Finding the thickness of a hydrogen-capped film with (110) faces that gives SiGe (zinc blende) a wanted band gap

Using rSCAN in GPAW, the band gap of SiGe (zinc blende) is calculated at several values of the thickness of a hydrogen-capped film with (110) faces until it comes to 2.39 eV, within 0.06 eV. Only the following settings can be run: 3.9, 5.9, 7.8 and 9.8 Å.

At 5.9 Å the result is 1.77 eV.

The result lies below the target. To find the direction, a second point is calculated at 3.9 Å. It gives 2.42 eV.

Since this lies within the tolerance, the setting is accepted and the search ends.